### Matching a wanted minimum direct gap for Si2GeO6 (C222) by adjusting the pressure

The task is to find the pressure that puts the minimum direct gap of Si2GeO6 (C222) at 4.671 eV, with a tolerance of 0.010 eV. We calculate with PBE, using VASP. The available settings are 0, 3, 6 and 12 GPa. There are no runs at any other setting.

The first run is at 6 GPa and gives 4.774 eV. Too high, and one run alone gives no direction. At 0 GPa the result is 4.533 eV. Draw a straight line through the last two points: it hits the target near 3.4 GPa. We take 3 GPa, the closest setting, and get 4.675 eV. That is within the tolerance, so the search stops here.